For Ti2TaVSi6Ge2 (C2), the density depends on the strain along [010] under uniaxial stress. This search finds the strain along [010] under uniaxial stress that gives a density of 6.29 g/cm³, within 0.01 g/cm³. The calculations are done with PET-OMat-S in UPET. The available settings are limited to -3, -2, -1 and 0 %.

At 0 %, the first run gives 6.15 g/cm³. The value so far is too low. Since stretching a crystal usually lowers its density, the next setting is taken from the side this points to. That setting is -2 %. It gives 6.24 g/cm³. Fitting a straight line to the last two runs gives an estimate of -3.1 %. The run is made at -3 %, the nearest available setting. The result is 6.29 g/cm³. The result matches the target of 6.29 g/cm³ within the tolerance. No further runs are needed.